## Selecting one of the crystals that contain tantalum by its transverse speed of sound

Among 14 crystals that contain tantalum, I searched for one whose transverse speed of sound equals 1.675 km/s to within 0.080 km/s, using PBE calculations in VASP, one candidate at a time. For reference, the candidates and their mean nearest-neighbour distance, known from earlier calculations, are:

| candidate | structure | mean nearest-neighbour distance (Å) |
|---|---|---|
| TaW2CN2 | Amm2 | 2.21 |
| TaWMo2 | P2/m | 2.76 |
| Ca2TaAlO6 | P4/mmm | 2.05 |
| TaSbO5 | Cmcm | 1.91 |
| Ta3MoC4 | Pm-3m | 2.23 |
| Ti2TaB6 | R-3m | 1.97 |
| Ta2NbSi6 | C222 | 2.58 |
| TaNbC | P3m1 | 2.20 |
| TiTaAl5Co | P4/mmm | 2.69 |
| TaNbAsP | P3m1 | 2.56 |
| TaNbGe2 | P4/mmm | 2.63 |
| K2TaBiO6 | Fm-3m | 2.19 |
| TaNbTe8 | P422 | 2.90 |
| TaCrO4 | Cmmm | 2.00 |

I picked the next candidate using a trend seen in earlier results for crystals that contain tantalum, where those with a larger mean nearest-neighbour distance mostly have a lower transverse speed of sound.

For the first candidate, TaNbC, the calculation gives 3.329 km/s. To bring the result down, I turned to TaWMo2, which has a larger mean nearest-neighbour distance of 2.76 Å. Its result is 2.825 km/s. Because this is too high, I picked TaNbTe8 next, with a larger mean nearest-neighbour distance (2.90 Å). The calculation yields 1.692 km/s. With this result, the crystal meets the target value 1.675 km/s, and no further candidates were needed.